Which of 9 films with (100) faces that contain oxygen has an ionisation energy of 8.970 eV, within 0.200 eV? The ionisation energy is calculated with LAK in VASP 6.6.1, one candidate at a time. The crystal structures were relaxed beforehand with PBE. Each candidate's band gap is known from earlier calculations and appears in the following table.

```
candidate,crystal structure,film,band gap (eV)
MgSiO3(100),C2/m,12.6 Å,5.306
Y2Si3N4O3(100),P-42_1m,7.6 Å,1.823
CO2(100),P4_12_12,8.2 Å,5.755
Nb2O5(100),C2/m,19.4 Å,1.900
HfTiO4(100),P-42_1m,9.5 Å,3.456
TiSnPb2O6(100),I4/m,11.4 Å,2.462
LaSbSe2O(100),P4/nmm,8.1 Å,1.142
Zr3Hf2O10(100),–,"9 Å, Hf at the surface",3.590
TiO2(100),C2/m,11.7 Å,3.332
```

Among films with (100) faces that contain oxygen, a larger band gap mostly goes with a higher ionisation energy, according to earlier results. The choice of candidate follows this. The search starts with Nb2O5(100), which gives 6.170 eV. That is too low, so a crystal with a larger band gap comes next: MgSiO3(100), with 5.306 eV. It gives 8.128 eV. That lies below the target. Choosing a larger band gap leads to CO2(100), at 5.755 eV, which gives 9.893 eV. Going by the results so far and the rule that guided the search, the wanted crystal should have a band gap between 5.306 eV and 5.755 eV. None of the untried candidates lies in that range, so the search ends here. The closest result came from MgSiO3(100), with 8.128 eV.